Finding the biaxial strain in the (0001) plane that gives Zr2SN2 (P-3m1) a chosen shear modulus

We want the shear modulus of Zr2SN2 (P-3m1) to come to 86.58 GPa, within 0.40 GPa, and ask which biaxial strain in the (0001) plane achieves this. The answer comes from PBEsol calculations in Quantum ESPRESSO 7.5. Only the settings -1.5, 0, +1.5 and +3 % are open to calculation, and no values in between can be tried.

The first run, at 0 %, gives 84.49 GPa. Too low, then. One point says nothing about direction, so we add a run at +1.5 % and obtain 81.49 GPa. By a straight-line estimate from the two latest runs, we need about -1.0 %. The closest setting is -1.5 %, which gives 86.81 GPa. The search is finished, since this value is close enough to 86.58 GPa. It took three runs.